### A numerical search through crystals of space group Cmcm for a wanted band gap

I want to find, among 14 crystals of space group Cmcm, one with a band gap of 5.241 eV, within 0.200 eV. I compute the candidates one after another with PBE in CP2K 2026.2. I took the crystal structures from a previous relaxation with PBEsol.

I use the known mean atomic mass of each candidate, given in this table:

```
candidate,mean atomic mass (u)
CdBiClO2,77.8
MgMoO4,30.7
NaH2ClO,15.3
ScCu,54.3
YMgRu,71.4
RbY2CuS4,56.9
WC,97.9
KH2ClO,18.5
YCrGe2,71.5
PbBiClO2,96.7
LaCrGe2,84.0
Nb3N5,43.6
NiC,35.4
LiH2ClO,12.1
```

Guide for the search: among crystals of space group Cmcm, earlier results show that a higher mean atomic mass mostly comes with a smaller band gap. I start with RbY2CuS4. Its band gap comes out as 0.913 eV. The value is below the target. I move to LiH2ClO, whose mean atomic mass is lower (12.1 u), and obtain 5.660 eV. The linear estimate points to a mean atomic mass of about 16.1 u. I take NaH2ClO, whose mean atomic mass of 15.3 u is nearest among the remaining ones, and get 5.192 eV. This crystal is the one I was looking for, so the search ends here.